## Biaxial strain in the (11-20) plane and the band gap of SiGe5N8 (R-3m)

This section asks one question. What biaxial strain in the (11-20) plane gives SiGe5N8 (R-3m) a band gap of 1.493 eV, within 0.030 eV? Runs with PBE in GPAW settle it. The available settings are 0, +0.75, +1.5 and +2.25 %. No others can be used.

The first run, at +0.75 %, gives 1.918 eV. This is too high. One run does not show which way to go. So a second run is made at +2.25 %. It gives 1.511 eV. The result lies within the tolerance. No further runs are needed.